# Finding a crystal with a chosen minimum direct gap among crystals that contain lutetium

The question here is which of 9 crystals that contain lutetium has a minimum direct gap of 4.605 eV, within 0.100 eV. We calculate the minimum direct gap for one candidate at a time, using PBE in FLEUR. All structures used here were first relaxed with LDA.

The mean atomic mass is known beforehand for all candidates and is given in the following table.

```
candidate          mean atomic mass (u)
LuNbO4 (P-4m2)                       55
LuGaO3 (R3c)                         59
NaLuS2 (R-3m)                        66
LuYO3 (P3m1)                         62
Li2LuCl5 (I4/m)                      46
La2LuAlO6 (R-3)                      58
Lu2AlGaO6 (C2/m)                     54
LuZn3As2P (P-6m2)                    79
LaLuScAlO6 (R3)                      48
```

In crystals that contain lutetium, as earlier results show, the minimum direct gap mostly decreases as the mean atomic mass becomes higher. This served as our guide in the search.

For Li2LuCl5, the first candidate, the calculated minimum direct gap is 4.929 eV.

Too high, so we move to a higher mean atomic mass. The candidate LaLuScAlO6 has 48 u and gives 4.668 eV.

This is the crystal we were looking for, so the search ends here.